**Dependence of the lattice parameter c of InN (wurtzite) on share of N replaced by P**

This section finds, by r2SCAN calculations in VASP 6.6.1, the share of N replaced by P at which the lattice parameter c of InN (wurtzite) comes within 0.06 Å of 6.01 Å. Calculations are available only at 0, 25, 50, 87.5 and 100 %.

The search begins at 100 % with a result of 6.84 Å.

The value from the first run, taken at the outermost setting, was too high. This left one side of the range open, and 87.5 % was tried next, with the result 6.69 Å.

A straight line through the last two results puts the target near 31 %. At 25 %, the nearest setting available, the value is 6.01 Å.

This satisfies the tolerance for the target value 6.01 Å, and the search ends after three runs.